Which of 14 crystals of space group R-3m has an effective electron mass of 0.62 mₑ, within 0.02 mₑ? The effective electron mass is calculated with r2SCAN in VASP 6.6.1, one candidate at a time.

Known values of band gap from earlier calculations:

```
candidate	band gap (eV)
SrGe2PbO6	0.7
NaCuBr2	1.8
NaNbN2	1.3
Ba2PCl	1.4
GdInN2	1.5
HfSn3Se4S4	0.4
Cs2ClF	5.6
Ca3ZnO4	3.8
Sc4Cu3AgO8	2.4
Cs4GeSnCl12	2.8
ScAgF4	2.9
Y6ScAlN8	0.6
Mg6Sb3As	0.5
Al2CdSO3	2.2
```

Among crystals of space group R-3m, a larger band gap mostly goes with a larger effective electron mass, according to earlier results. The search uses this. The first result, for Mg6Sb3As, is 0.26 mₑ. That is too low, so a crystal with a larger band gap comes next: ScAgF4, with 2.9 eV. It gives 0.64 mₑ. The search therefore ends here with the crystal sought.